### Finding the pressure that gives Sr2TiO4 (I4/mmm) a chosen mean nearest-neighbour distance

The task was to set the pressure so that Sr2TiO4 (I4/mmm) had a mean nearest-neighbour distance of 2.0840 Å, within 0.0020 Å. Calculations with PET-OMAD-S in UPET answered it. Runs were possible only at 0, 2, 4 and 8 GPa.

A first run at 0 GPa came out at 2.0960 Å. We had a value that was too high. The physics was clear: pressure usually brings the atoms closer together. So 2 GPa came next. Its result was 2.0852 Å. This lay within the tolerance of the target, so we stopped.